We look for the pressure that brings the lattice parameter a of FeNi3 (Cu3Au type) to 3.4810 Å, within 0.0020 Å, calculating each setting with PBEsol in GPAW. The settings available for the runs are 0, 2.5, 5 and 7.5 GPa, and no others.

First setting: 0 GPa. Result: 3.4948 Å.

The current value is too high. From physics, pressure usually shortens the lattice parameters. That points us to 2.5 GPa, and the run gives 3.4823 Å.

The value lies within the tolerance of the target, so no further runs are needed.